In this part we want to find the biaxial strain in its plane at which the mean nearest-neighbour distance of PbSe (single layer) reaches 2.834 Å, within 0.002 Å. To answer this we ran calculations with PBE in GPAW 26.7.0. The runs were limited to -1.2, 0, +1.2 and +2.4 %, so no other settings were available to us.

The first run, at 0 %, gives 2.820 Å.

The result is too low. With only one point the direction is unclear, so we checked +2.4 % as well: 2.797 Å.

A linear estimate based on the last two runs gives about -1.5 %. We ran -1.2 %, as close to that as possible, and obtained 2.833 Å.

That is within the tolerance, so the search stops here.